**Screening crystals of space group R3 for a chosen minimum direct gap**

Which of these 9 crystals of space group R3 has a minimum direct gap of 2.3 eV, within 0.1 eV? To answer that, the candidates were calculated one at a time with PBE0 in VASP 6.6.1. The structures were not relaxed with the same method. That step had been done with PBEsol beforehand.

Before starting, we already had the mean atomic mass for all candidates, given in the following table.

| candidate | mean atomic mass (u) |
|---|---|
| Li2VBiO6 | 37.0 |
| ZrTiCd2O6 | 46.0 |
| ScAlGa2Se6 | 68.5 |
| Ga2InBiO6 | 55.9 |
| LaSc2AlO6 | 35.2 |
| ScGa2InO6 | 39.5 |
| ScIn3O6 | 48.5 |
| Lu4ScAl2GaO12 | 53.0 |
| Al3GaO6 | 24.7 |

For crystals of space group R3, earlier results suggest a trend: the mean atomic mass and the minimum direct gap tend to move in opposite directions, so those with a higher mean atomic mass mostly have a smaller minimum direct gap. This guides which one to pick. The search begins with Al3GaO6. Its minimum direct gap is 7.5 eV. The result is above the target. I therefore moved to a crystal with a higher mean atomic mass, namely ScAlGa2Se6 (68.5 u), which gives 2.3 eV. That is close enough to 2.3 eV, so the search stops with this crystal.